# Screening crystals of space group C2 for a given effective electron mass

Among 12 crystals of space group C2, which reaches an effective electron mass of 0.497 mₑ to within 0.020 mₑ? Calculations with VASP at the PBE level, one crystal at a time, decide it. From earlier calculations, the candidates have the following band gaps:

```
candidate,band gap (eV)
Al3SbAs2O12,3.146
Mg3HgGe2Se8,0.944
MgZn3Ge4O12,2.362
Hf3Si3N8,1.853
YScAl2In2N6,1.530
MgSc3HfIn3O12,2.489
Al2Ga2As3N,0.354
LuScGe2O7,3.979
YSc2Ga2InN6,1.701
Mg2Ge2AsP3,1.306
Hf2GeO6,4.343
CdGe2SnO7,1.686
```

Earlier results show that, for crystals of space group C2, the effective electron mass is mostly larger when the band gap is larger. This guides which candidate comes next. Starting with Al2Ga2As3N, the effective electron mass comes out as 0.069 mₑ. Since the value is too low, we pick MgSc3HfIn3O12 with its larger band gap (2.489 eV) and obtain 0.493 mₑ. The target, 0.497 mₑ, is met within tolerance, so the search ends with this crystal after two runs.